The target is an effective electron mass of 0.046 mₑ, within 0.010 mₑ, among 12 crystals that contain aluminium. We evaluate the candidates singly with LDA in CP2K 2026.2. We take the crystal structures as relaxed with r2SCAN and do not relax them again.

The following table collects the band gap of the candidates, taken from earlier calculations.

| candidate | structure | band gap (eV) |
|---|---|---|
| Al3Ga3In2N8 | Pm | 1.13 |
| Al3Ga2P5 | R3m | 1.47 |
| Zn2AlGa3O8 | R-3m | 2.76 |
| Al4GaB3As8 | Cm | 0.53 |
| Al2Ga2InP5 | Imm2 | 1.33 |
| Y3Al3Ga2N8 | Pm | 1.31 |
| Al2CdS2O2 | Imma | 0.94 |
| MgAl2SnO6 | R32 | 1.68 |
| Al2Ga2InAs5 | Imm2 | 0.51 |
| Al6Sb3As2P | Cm | 0.57 |
| Sc3Al3B2N8 | Pm | 2.04 |
| Y2Sc3Al3N8 | Cm | 0.80 |

Earlier work on crystals that contain aluminium shows the effective electron mass mostly rising together with the band gap, so candidates with a larger band gap are expected to have a larger effective electron mass.

We begin with Al3Ga2P5, which gives 0.342 mₑ.

The result exceeds the target. We therefore pick Al2Ga2InAs5, whose band gap is smaller at 0.51 eV, and obtain 0.041 mₑ.

The calculation on Al2Ga2InAs5 gives 0.041 mₑ, which meets the target of 0.046 mₑ. The search ends after two runs.